At which share of Te replaced by Se does the mean nearest-neighbour distance of In2TeS4 (I4/m) come to 2.540 Å, to within 0.001 Å? Calculations with PET-OMat-S in UPET are used to answer this. Calculations are available only at the following settings: 0, 33.3, 66.7 and 100 %.

At 100 %, the initial calculation yields 2.527 Å. At the extreme setting used first, the value was too low. This leaves only the settings on one side to be tried. The run at 66.7 % gives 2.534 Å. The straight line defined by the last two runs meets the target at approximately 38 %. The next run is therefore made at 33.3 %, the nearest available setting, giving 2.540 Å. This lies within the tolerance around the target of 2.540 Å, and the search ends after three runs.